# Sc2GaIn3N6 (P4mm): volume per atom controlled by strain along [001] under uniaxial stress

We look for the strain along [001] under uniaxial stress that brings the volume per atom of Sc2GaIn3N6 (P4mm) to 12.00 Å³, within 0.01 Å³, using PBE calculations in VASP 6.6.1. Runs are possible only at the following settings: -2.4, -1.2, 0, +1.2 and +2.4 %.

The first run, at 0 %, gives 12.10 Å³. -2.4 % is chosen next, because the value is too high and stretching a crystal usually gives it more volume. It gives 12.00 Å³. This lies within the tolerance of the target, so no further run is needed. Total: two runs.